The question addressed here is at which shear strain between [001] and [110] the minimum direct gap of ZnTe (zinc blende) comes to 2.36 eV, allowing a deviation of 0.01 eV. Calculations with DD-RSH-CAM, run in VASP 6.6.1, are used to answer it. The geometries come from an earlier relaxation with r2SCAN and were kept as they were for the present calculations. Calculations in this data set can be run only at 0, +1.5, +3 and +4.5 %, and no intermediate settings are available.

The initial run is made at 0 % and gives 2.41 eV. The search began at one end of the settings, where the result turned out too high. Only one direction was left open after that, and the following run, at +1.5 %, gave 2.36 eV. With this the search was complete, since the result is within the tolerance.